**Adjustment of the share of N replaced by P for a chosen mean nearest-neighbour distance of MgBe2N2 (P-3m1)**

The question here is at which share of N replaced by P the mean nearest-neighbour distance of MgBe2N2 (P-3m1) reaches 1.8489 Å, within 0.0050 Å. I answered it with PBEsol calculations in VASP. Only a fixed set of settings could be run, namely 0, 25, 50, 75 and 100 %.

A first run at 75 % resulted in 2.0550 Å. Too high a value and no indication of direction led to a second run, at 100 %, which yielded 2.2903 Å. A straight line through the last two runs reaches the target at about 53 %. The nearest available setting is 50 %, and it gave 1.9540 Å. According to a linear estimate, the target lies at about 34 %. The run at 25 %, as close to this as the settings allow, gave 1.8643 Å. That step moved toward the target without reaching it. The next run, further on at 0 %, gave 1.8512 Å. This meets the target: at 0 %, the value is 1.8512 Å. The search took five runs.

The complete sequence of runs is given below.

| share replaced (%) | mean nearest-neighbour distance (Å) |
|---|---|
| 75 | 2.0550 |
| 100 | 2.2903 |
| 50 | 1.9540 |
| 25 | 1.8643 |
| 0 | 1.8512 |